The aim was to find which of 9 crystals with the fluorite structure had a shear modulus of 37.7 GPa, within 4.0 GPa. The shear modulus was calculated for one candidate at a time with r2SCAN+rVV10 in VASP.

Values of the volume per atom from earlier calculations are given below for all candidates.

| candidate | volume per atom (Å³) |
|---|---|
| CeO2 | 13.283 |
| NiSi2 | 12.925 |
| HgF2 | 14.176 |
| SrF2 | 16.035 |
| HfO2 | 10.574 |
| ZrO2 | 10.937 |
| CdF2 | 12.995 |
| PbF2 | 17.057 |
| SnO2 | 10.721 |

Earlier results for crystals with the fluorite structure showed that those with a larger volume per atom mostly had a lower shear modulus. This guided the choice of candidates.

ZrO2 came first and gave a shear modulus of 116.8 GPa. The result was too high. Next came SrF2, with a larger volume per atom of 16.035 Å³, which gave 35.6 GPa. This one fell within the tolerance and was taken as the result of the search for 37.7 GPa.